The task is to pick, from 12 crystals that contain lead, one with a mean nearest-neighbour distance of 3.26 Å, allowing 0.04 Å either way. The mean nearest-neighbour distance of each candidate is calculated with RPBE in SIESTA 5.4.2, one at a time. We do not need to calculate the mean atomic mass, because it is already known for all candidates, and the table lists it.

| candidate | mean atomic mass (u) |
|---|---|
| Cd3Pb3Te3SeS2 (Cm) | 123.73 |
| Sn4PbTe5 (I4/mmm) | 132.00 |
| GeSn6Pb9 (R3m) | 165.61 |
| BaPbSO (R3m) | 98.15 |
| CdPbTeS (R3m) | 119.82 |
| YPbPS (P4/mmm) | 89.78 |
| BaTi2PbO6 (P4/mmm) | 53.63 |
| Mg2PbSe3 (P-3m1) | 82.12 |
| Ba2SnPbO6 (Fm-3m) | 69.66 |
| SnPbSO2 (P4/mmm) | 77.99 |
| AuPb2 (I4/mcm) | 203.79 |
| MgPb3 (P-6m2) | 161.48 |

Among crystals that contain lead, earlier results show that the mean nearest-neighbour distance is mostly larger when the mean atomic mass is higher. This guided which candidate we tried.

1. The calculation for BaPbSO, the first candidate, gives 2.80 Å.
2. This is too low, so we next take a crystal with a higher mean atomic mass: MgPb3, whose mean atomic mass is 161.48 u. It gives 3.38 Å.
3. From a linear estimate based on the last two results, a mean atomic mass of about 148.38 u should reach the target. The best match left is Sn4PbTe5, at 132.00 u, which gives 3.25 Å.

This crystal fulfils the target of 3.26 Å. It is the one we were looking for, found after three runs.